## Tuning the minimum direct gap of C (diamond) through the shear strain between [001] and [110]

The question for C (diamond) is this: at which shear strain between [001] and [110] does its minimum direct gap come to 5.466 eV, within 0.030 eV? Calculations with LDA in CP2K will tell us. The calculations, however, can be carried out only at 0, +1.12, +2.25 and +3.38 %, so any answer has to come from among these settings.

The first run, at 0 %, gives 5.640 eV. The first run was made at one end of the range of settings, and its value came out too high. Only settings on one side of it are left to try, so we turn next to +2.25 %, which gives 5.272 eV.

By a linear estimate from the last two runs, the target should lie at about +1.1 %. The run at +1.12 %, the nearest setting available, gives 5.459 eV. This meets the target of 5.466 eV within the tolerance, which brings the search to an end.